The question is at which pressure the lattice parameter a of Cd2AsCl (R-3m) reaches 4.1449 Å, within 0.0060 Å. I answered it with calculations using PBE in VASP 6.6.1. Keep in mind that calculations could only be done for 0, 2, 4 and 6 GPa.

Starting at 6 GPa, the result is 4.0177 Å. Here the physics helps: pressure usually shortens the lattice parameters. With the current value too low, the search moves to 4 GPa, giving 4.0517 Å. Based on a straight line through the previous two runs, about -1.5 GPa should do it. Running at 0 GPa, the nearest option, gives 4.1428 Å. That matches 4.1449 Å within tolerance, so the search is done.